# Finding the biaxial strain in the (001) plane that gives TiMo2SnS8 (C2/m) a target volume per atom

This brief looks for the biaxial strain in the (001) plane at which TiMo2SnS8 (C2/m) has a volume per atom of 20.83 Å³, to within 0.04 Å³. The calculations use r2SCAN and are run with VASP. For reference, the available settings are -0.8, 0, +0.8 and +1.6 %, and no others.

A first run is made at 0 %. The result is 20.55 Å³. The current value is too low. From physics, stretching a crystal usually gives it more volume, so the search steps to +0.8 %. This gives 20.81 Å³. That is close enough to the target of 20.83 Å³, and the search stops here.